We look for the biaxial strain in the (100) plane that brings the maximum zone-centre phonon frequency without LO shift of SiSe2 (Ibam) to 495.3 cm⁻¹, with a tolerance of 0.6 cm⁻¹, using PBE+D3(BJ) calculations in VASP. The set of available settings is limited to -1.5, -0.75, 0, +0.75 and +1.5 %.

The first run, at 0 %, gives 492.6 cm⁻¹.

The value is too low. A second run, at -0.75 %, is needed to see which direction helps, and it gives 495.4 cm⁻¹. This result is close enough to the target, so no further runs are needed.